**The minimum direct gap of crystals that contain gallium and the choice of a suitable crystal**

Among 11 crystals that contain gallium, one is sought whose minimum direct gap equals 0.830 eV within 0.090 eV. The candidates are calculated one after the other with PBEsol in the unnamed code. For each candidate, the formation energy has already been calculated. The values are as follows.

```
candidate          formation energy (eV/atom)
Ga2Se3 (P6_122)                         −0.53
Al2Ga2Sb3As (R3m)                       −0.16
AlGa2Au3O6 (C2/m)                       −1.46
GaCuS2 (I-42d)                          −0.62
LuGaO3 (C2/m)                           −2.75
Ga3AlAs4 (R3m)                          −0.35
Al2GaInSe6 (Cm)                         −0.59
Al2GaSb2As (Cm)                         −0.20
LiGaO2 (P4_12_12)                       −2.06
NbGaPb2O6 (Amm2)                        −1.91
Al4GaAs4P (R3m)                         −0.43
```

The choice is guided by earlier results for crystals that contain gallium: where the formation energy is higher, the minimum direct gap mostly takes a smaller value.

The search begins with Ga2Se3. Its minimum direct gap is calculated to be 1.093 eV.

As the value exceeds the target, the next candidate should have a higher formation energy. This is Al2GaSb2As, at −0.20 eV/atom, which gives 0.854 eV.

This lies within the tolerance, and the crystal is accordingly the one sought.